Among 10 crystals that contain barium, the one with a minimum direct gap of 3.839 eV, within 0.100 eV, was sought by calculating one candidate after another with PBEsol in Quantum ESPRESSO. Previous calculations supply the formation energy for all candidates, listed in the table that follows.

| candidate | formation energy (eV/atom) |
|---|---|
| BaSn2PbS4 (C2/m) | -0.8828 |
| BaMg2O3 (Immm) | -2.6783 |
| BaNa4S2Cl2 (P4/mmm) | -1.4638 |
| Ba2CdHgS4 (Pmn2_1) | -1.2952 |
| Ba2LaTaO6 (R-3) | -3.1712 |
| BaSrZr2O6 (Fm-3m) | -3.3679 |
| Rb2BaZnF6 (P4/mmm) | -2.8224 |
| BaPbS2 (R-3m) | -1.3307 |
| BaZr2SnO6 (Amm2) | -2.9415 |
| BaNaHfBiO6 (F-43m) | -2.2593 |

The choice of candidates was guided by a trend seen earlier for crystals that contain barium: where the formation energy is higher, the minimum direct gap is mostly smaller.

For BaNa4S2Cl2, the first candidate, the calculated minimum direct gap is 2.377 eV. To raise the value, the search moves to a lower formation energy and takes BaMg2O3 (-2.6783 eV/atom), which gives 3.296 eV. As the result falls short of the target, Ba2LaTaO6, with a lower formation energy of -3.1712 eV/atom, is calculated next and gives 3.854 eV. This is the crystal that was sought, and the search ends here.